We want to find the biaxial strain in the (001) plane at which CdSiAs2 (I-42d) has a band gap of 0.19 eV, within 0.02 eV. The runs are done with PBE+D3(BJ), using CP2K. We should keep in mind that runs can only be made at the following settings: 0, +1.5, +3 and +4.5 %.

Starting at 0 %, we find 0.58 eV.

With the first run at one end of the range and its value too high, there is only one direction left to search. +3 % comes next and yields 0.31 eV.

A linear estimate from the last two runs puts the target at roughly +4.3 %. The nearest setting is +4.5 %, which gives 0.18 eV.

This result is within the tolerance, so the search is finished.